## ZrB2 (P6/mmm) with the share of Zr replaced by Ta varied to match a required entropy at 298 K

Using PET-OMAD-S in UPET, we searched for the share of Zr replaced by Ta at which the entropy at 298 K of ZrB2 (P6/mmm) equalled 13.6 J/(K·mol of atoms) within 0.2 J/(K·mol of atoms). Runs could be carried out only at 0, 33.3, 66.7 and 100 %, so the search was restricted to these settings.

Starting at 100 %, we found 16.3 J/(K·mol of atoms). With the first run at the end of the available range and its result too high, every remaining candidate lay on one side. We took 33.3 % next and obtained 13.5 J/(K·mol of atoms). This fell within the tolerance, so the search was complete after two runs. Interpolating between the runs, exactly 13.6 J/(K·mol of atoms) would have been reached at about 35.7 %.